Which of 11 crystals of space group P-3m1 has a mean nearest-neighbour distance of 2.250 Å, within 0.030 Å? This is found by calculations with MS2 in VASP, one candidate at a time. For each candidate, the mean atomic mass is known in advance. The values are as follows.

```
candidate  mean atomic mass (u)
Hf2TaC3                   95.66
Zr2SN2                    48.50
In3Pd2                   111.46
KTlBr2                   100.82
CuPd5Sn6                 108.99
Co5CuSn6                  89.21
In3Pt2                   146.92
GeSn2Te3                 115.47
La2O3                     65.16
In3Ni2                    92.37
CuAu5Sn6                 146.72
```

Earlier results for crystals of space group P-3m1 show that those with a higher mean atomic mass mostly have a larger mean nearest-neighbour distance. This is used to guide the choice.

A first calculation is made for In3Pt2. It gives 2.725 Å.

Too high a value is found. Next comes KTlBr2, whose mean atomic mass is lower, at 100.82 u. The result is 3.316 Å.

The result for KTlBr2 does not follow the rule of thumb. It is further from the target. More than the mean atomic mass must matter. The search continues. With the result above the target, Zr2SN2 is calculated next, as its mean atomic mass of 48.50 u is lower. This yields 2.269 Å.

With this crystal, the search is complete after three runs.